Screening crystals of space group Imm2 for a required effective hole mass

Using PBEsol in ABINIT, we calculate the effective hole mass of 14 crystals of space group Imm2 one by one until we find a value within 0.020 mₑ of 0.563 mₑ. From earlier calculations, the minimum direct gap of each candidate is already known:

| candidate | minimum direct gap (eV) |
|---|---|
| Al5AsP4 | 1.296 |
| YScGaN3 | 1.562 |
| B5SbAs2P2 | 0.342 |
| B3P2N | 0.905 |
| AlGaIn3P5 | 1.073 |
| TiSnPb2O6 | 2.590 |
| AlGaInP3 | 1.419 |
| Ga5SbAs2P2 | 0.425 |
| ZrSi2GeO8 | 2.631 |
| AlGaInAs3 | 0.436 |
| Si4SnC5 | 0.921 |
| In5AsP4 | 0.309 |
| Ga5AsP4 | 1.435 |
| HfTiPb2O6 | 2.754 |

In earlier results for crystals of space group Imm2, candidates with a larger minimum direct gap mostly showed a larger effective hole mass. That trend guides the selection here. First up is Ga5AsP4, with a calculated effective hole mass of 0.205 mₑ. Since the value is too low, the next choice is ZrSi2GeO8, whose minimum direct gap of 2.631 eV is larger. It yields 1.583 mₑ. A straight line through the last two results suggests a minimum direct gap near 1.746 eV. YScGaN3, at 1.562 eV, is the nearest remaining candidate and yields 0.563 mₑ. That meets the requirement, and this crystal is the one the search was after. The search took three runs.